A search of crystals that contain boron for a specified effective hole mass

Among 8 crystals that contain boron, one is sought whose effective hole mass equals 0.16 mₑ within 0.02 mₑ. The candidates are calculated one after the other with r2SCAN in GPAW.

The values of band gap from earlier calculations are collected in the following table.

```
candidate  structure  band gap (eV)
In3BP4         P-43m            0.7
In4BP5            Cm            0.5
MgB2H8        P4_2nm            5.8
AlBSbP          P3m1            0.9
Al2BN3        P6_3mc            5.0
GaBP2           P3m1            0.6
B2PN            P3m1            0.6
B3AsP2          P3m1            1.3
```

Earlier results for crystals that contain boron show that those with a larger band gap mostly have a larger effective hole mass. This guides the choice of candidates.

The first candidate is Al2BN3, whose effective hole mass comes out as 0.83 mₑ. The value is too high. Taking B3AsP2 next, whose band gap is 1.3 eV and thus smaller, gives 0.25 mₑ. A straight line through the last two results puts the target at a band gap of about 0.7 eV. Of the crystals left, In3BP4 comes nearest, with 0.7 eV. It gives 0.46 mₑ. Against the rule of thumb, the result for In3BP4 lies further from the target. Evidently the band gap does not account for everything, and the search goes on. To lower the result, the search moves to a smaller band gap: In4BP5, with 0.5 eV, gives 0.17 mₑ. As this agrees with the target value of 0.16 mₑ within the tolerance, this crystal is the one sought.